Goal: among 12 crystals of space group P3m1, one with a maximum zone-centre phonon frequency without LO shift of 276.0 cm⁻¹, within 40.0 cm⁻¹. The maximum zone-centre phonon frequency without LO shift is calculated per candidate with PBEsol in VASP. For each candidate the volume per atom is already known from previous calculations, as shown below.

| candidate | volume per atom (Å³) |
|---|---|
| MgHg2SeS2 | 25.6 |
| YAlInN3 | 11.7 |
| GaBSbN | 15.0 |
| In2PN | 20.1 |
| Ga2BAs3 | 19.6 |
| CdSnPbH2 | 18.6 |
| InB2AsP2 | 16.1 |
| Zn3HgSe2S2 | 22.3 |
| Sn2PbC3 | 16.7 |
| SiGe2Sn3 | 28.1 |
| InB2N3 | 8.7 |
| MgCdSnS3 | 20.4 |

Earlier results for crystals of space group P3m1 suggest a rule. Those with a larger volume per atom mostly show a lower maximum zone-centre phonon frequency without LO shift, and this steers the choice.

The first candidate is Ga2BAs3. Its maximum zone-centre phonon frequency without LO shift comes out as 629.3 cm⁻¹. This is too high, so the next candidate has a larger volume per atom: Zn3HgSe2S2, with 22.3 Å³. It gives 324.2 cm⁻¹. Since the value is above the target, the next choice is MgHg2SeS2, whose volume per atom is larger at 25.6 Å³. The result is 310.4 cm⁻¹. This is the crystal the search was looking for.